Among 13 point defects in crystals that contain arsenic, we seek one with a maximum gap near the Fermi level of 1.294 eV within 0.070 eV. The maximum gap near the Fermi level is calculated for one candidate at a time with PBEsol in GPAW.

The following table gives the distance to the site's neighbours of the candidates, taken from previous calculations.

| candidate | crystal structure | defect | mean distance to neighbours (Å) |
|---|---|---|---|
| Al3In2AsP4 | Imm2 | 12.5% Si | 2.5047 |
| Si3Ge3As2P4 | – | 25% S, sheet | 2.3321 |
| B12AsP | R3m | Si-doped, cell of 56 atoms | 2.0152 |
| AlIn3As2P2 | Cmm2 | S-doped, cell of 32 atoms | 2.5823 |
| CdAs2O6 | P-31m | Ge-doped, cell of 27 atoms | 1.8982 |
| As2Se3 | – | 8.33% I, sheet | 2.8047 |
| Al2GaAs3 | P3m1 | Ge-doped, cell of 24 atoms | 2.4577 |
| Al3As2P | I-4m2 | Zn-doped, cell of 30 atoms | 2.4051 |
| GaAlAs2 | Cm | S-doped, cell of 32 atoms | 2.4625 |
| Al3Ga3Sb4As2 | Cm | Si-doped, cell of 24 atoms | 2.4326 |
| AlGa5As6 | P3m1 | Zn-doped, cell of 36 atoms | 2.4288 |
| Al2Ga2InAs5 | R3m | 6.67% Ge | 2.4551 |
| Ga3As2P | P3m1 | Zn-doped, cell of 24 atoms | 2.3955 |

Within point defects in crystals that contain arsenic, a larger distance to the site's neighbours has mostly been found together with a smaller maximum gap near the Fermi level in previous results, and this observation informs which candidate is examined next. The first candidate is Zn-doped AlGa5As6, with a calculated maximum gap near the Fermi level of 0.399 eV. With the result too low, Si-doped B12AsP is selected for its smaller distance to the site's neighbours (2.0152 Å). Its calculated value is 2.075 eV. With the result too high, Si3Ge3As2P4 with 25% S is selected for its larger distance to the site's neighbours (2.3321 Å). Its calculated value is 1.266 eV. Accordingly, this is the crystal in question, and the search ends here.